We look among 9 crystals that contain bismuth for one with a band gap of 0.725 eV, within 0.100 eV. The band gap is calculated with r2SCAN in the unnamed plane-wave code, one candidate after another. Earlier calculations provide the volume per atom of every candidate. These values are collected in the following table.

| candidate | structure | volume per atom (Å³) |
|---|---|---|
| NbSn2BiO6 | Amm2 | 16.578 |
| CuBiO2 | R-3m | 17.201 |
| Pb2BiSb3S6O6 | P1 | 19.482 |
| Bi5Sb3 | R3m | 34.967 |
| CuBiO2 | P4mm | 14.585 |
| Al2In2BiP3 | Amm2 | 25.642 |
| K3Na3Bi2 | P-6m2 | 38.237 |
| B3BiO6 | C2 | 11.368 |
| Ca6BiSbN2 | Fm-3m | 23.041 |

The search is guided by a trend seen in earlier results for crystals that contain bismuth, namely that those with a larger volume per atom mostly have a smaller band gap. Our first calculation is for Bi5Sb3, and the result is 0.000 eV. We are below the target, so a crystal with a smaller volume per atom comes next. For Ca6BiSbN2, with 23.041 Å³, the value is 0.741 eV. The result agrees with the target within the tolerance, so the search ends with this crystal.